Which of 16 crystals of three elements has a density of 9.151 g/cm³, within 0.300 g/cm³? The density is calculated for one candidate at a time, with PBEsol in GPAW. The table lists the mean atomic mass of all candidates, known beforehand.

```
candidate,structure,mean atomic mass (u)
K2BrCl,R-3m,48
In3AsP2,I4/mmm,80
FeNi2Pd,P4/mmm,70
Nb5Se2S2,C2/m,76
HfSnS4,Cmmm,71
Mg4As2Se,P-6m2,47
CdRh2Sn,Heusler,109
ScAuSn,half-Heusler,120
YPdBi,half-Heusler,135
Al2PtIr,Heusler,110
Li3Sn2Bi2,C2/m,97
Li6SbAs,Amm2,30
MnCo2Si,Heusler,50
ZrHf3Se8,P1,105
Mg4Ta2S9,P-3c1,50
Cu2BiS3,P2_1/c,72
```

Guide for this search: among crystals of three elements, those with a higher mean atomic mass mostly have a higher density. This comes from earlier results.

The search starts with Li3Sn2Bi2, which gives 6.929 g/cm³.

The result is below the target. ScAuSn has a higher mean atomic mass (120 u) and is tried next. It gives 9.061 g/cm³.

The target was 9.151 g/cm³. This crystal meets it. No further candidates are needed.